**The pressure that gives ZnS (R3m) a chosen lattice parameter a**

For ZnS (R3m), the lattice parameter a depends on pressure. The aim is a value of 3.64 Å, within 0.01 Å. The calculations are done with PBEsol in Quantum ESPRESSO 7.5. The settings at which a calculation may be performed are restricted to 0, 3, 6 and 12 GPa.

The search begins at 0 GPa. There the value is 3.78 Å. So far the result was too high. It is known that pressure usually shortens the lattice parameters. That pointed to 3 GPa as the next setting. The run gave 3.74 Å. A straight line through the last two runs reaches the target at about 10.5 GPa. The nearest available setting is 12 GPa. It gives 3.64 Å. The target is met within the tolerance. That ends the search after three runs.